## Reaching a set volume per atom in NbCoPb (half-Heusler) by changing the biaxial strain in the (110) plane

For NbCoPb (half-Heusler), which biaxial strain in the (110) plane brings the volume per atom to 18.7 Å³, within 0.1 Å³? We calculate it with PET-OMAD-S, using UPET. Any run has to use one of 0, +1.5, +3 and +4.5 %. Settings in between are not available.

The first run, at +1.5 %, gives 18.1 Å³. The current value is too low, and stretching a crystal usually gives it more volume. So the next run uses +3 %. The result is 18.4 Å³. A linear estimate through the last two runs points to about +4.5 %. We run the nearest setting, +4.5 %, and obtain 18.7 Å³. That is inside the tolerance. No further runs are needed.